## Screening crystals that contain molybdenum for a crystal with a given formation energy

The question here is which of 9 crystals that contain molybdenum has a formation energy of -0.7315 eV/atom, within 0.0900 eV/atom. The formation energy is calculated with optB88-vdW in SIESTA, one candidate at a time. Earlier calculations provide the mean nearest-neighbour distance of each candidate, and we list these values here.

| candidate | mean nearest-neighbour distance (Å) |
|---|---|
| Ta3MoC4 (Pm-3m) | 2.2306 |
| TiNbMo2O8 (Immm) | 1.9910 |
| TaAl2W3Mo2 (C2) | 2.5873 |
| MoSnS4 (P-6m2) | 2.5442 |
| Ti3MoSi8 (P2/m) | 2.6438 |
| ReWMoO9 (P3m1) | 1.8891 |
| TaIr2Mo (P4/mmm) | 2.7738 |
| TaNbMoP3 (Amm2) | 2.5216 |
| Ba2TiMoO6 (Fm-3m) | 2.1870 |

Earlier results for crystals that contain molybdenum show that those with a larger mean nearest-neighbour distance mostly have a higher formation energy. This guides the choice of the next candidate.

For TaNbMoP3, the first candidate, the result is -0.8384 eV/atom. The result is too low. Following the rule of thumb, we pick MoSnS4, which has a larger mean nearest-neighbour distance of 2.5442 Å, and obtain -0.6764 eV/atom. This crystal is the one we were looking for, found after two runs.